Finding the biaxial strain in the (0001) plane that gives CdGeN2 (P3m1) the wanted mean nearest-neighbour distance

The goal is a mean nearest-neighbour distance of 1.9581 Å for CdGeN2 (P3m1), within 0.0010 Å. We change the biaxial strain in the (0001) plane and calculate the mean nearest-neighbour distance with PET-OMat-S, using UPET. The available settings are 0, +1, +2 and +3 %. No other values can be used.

First we calculate at 0 %. This gives 1.9449 Å.
The value so far is too low. Since stretching a crystal usually moves its atoms apart, we move to +2 %. It gives 1.9576 Å.
The result is within the tolerance. The search is done.